## Target band gap of Si2N2O (Cmc2_1): scan over pressure

The band gap of Si2N2O (Cmc2_1) was to be brought to 8.298 eV, within 0.030 eV, by choice of the pressure. The runs used GLLB-SC in GPAW 26.7.0. These calculations used structures relaxed previously with PBE. Only the settings 0, 5, 10 and 15 GPa were available for the runs.

The first run, at 10 GPa, gave 8.467 eV.

The value was too high. With only one run, the direction was unknown, so a second run followed at 0 GPa, giving 7.880 eV.

The last two runs, joined by a straight line, met the target near 7.1 GPa. The next run used 5 GPa, as near as was available, and gave 8.290 eV.

With this the target was reached within the tolerance. The search took three runs in total.